The aim was to find, among 11 crystals that contain indium, one whose Young's modulus is 23 GPa to within 2 GPa. I used PET-OMAD-S in UPET and calculated one candidate at a time. Earlier calculations give the mean nearest-neighbour distance of all candidates, as listed below.

| candidate | mean nearest-neighbour distance (Å) |
|---|---|
| In8As4P3N (R3m) | 2.454 |
| MgIn4CdS8 (F-43m) | 2.529 |
| AlInSbAs (Pmm2) | 2.581 |
| InAuSn (Amm2) | 2.841 |
| GaIn2As3 (I-4m2) | 2.555 |
| YScInN3 (Cmcm) | 2.242 |
| Rb2InAgBr6 (Fm-3m) | 2.922 |
| GaIn4CuS8 (F-43m) | 2.387 |
| In2HgSe4 (I-4) | 2.614 |
| Al3InHg2Se8 (C2) | 2.456 |
| GaIn2S3 (P-3m1) | 2.715 |

For crystals that contain indium, earlier results indicate that a larger mean nearest-neighbour distance mostly goes with a smaller value of Young's modulus, and I chose the candidates with this in mind.

I started with AlInSbAs, which gives 64 GPa.

That is too high, so I turned next to a crystal with a larger mean nearest-neighbour distance: GaIn2S3, whose mean nearest-neighbour distance is 2.715 Å. It gives 54 GPa.

Too high, so I looked for a larger mean nearest-neighbour distance and took InAuSn (2.841 Å). The result is 22 GPa.

I therefore take this crystal as the answer to the search, after three runs in total.